A target effective electron mass among crystals that contain carbon

Which of 11 crystals that contain carbon has an effective electron mass of 0.44 mₑ, within 0.06 mₑ? The effective electron mass is calculated with PBE in GPAW 26.7.0, one candidate at a time. The crystal structures were relaxed beforehand with PBEsol. The table lists the band gap of each candidate, taken from earlier calculations.

| candidate | structure | band gap (eV) |
|---|---|---|
| Si2CO6 | C222 | 6.031 |
| TiCO4 | P6_3mc | 3.572 |
| Si4PbC5 | I-4 | 1.934 |
| Si5SnC6 | R3 | 2.363 |
| HfSi3C4 | P3m1 | 0.936 |
| Li2CO3 | C2/m | 4.510 |
| Si2SnC3 | Imm2 | 1.047 |
| SiC | zinc blende | 1.376 |
| TiSi4C5 | P3m1 | 1.077 |
| Si2SnC | P31m | 0.332 |
| Li4SiPCN3 | Amm2 | 1.485 |

In earlier results for crystals that contain carbon, band gap and effective electron mass mostly rise together. A candidate with a larger band gap is therefore expected to have a larger effective electron mass. Starting with TiCO4 gives 2.84 mₑ. The last result is too high. A smaller band gap points to Si2SnC (0.332 eV), which gives 0.34 mₑ. By a straight line through the two latest results, the target lies near a band gap of 0.462 eV. HfSi3C4, at 0.936 eV, is nearest and gives 0.43 mₑ. A match. Search finished after three runs.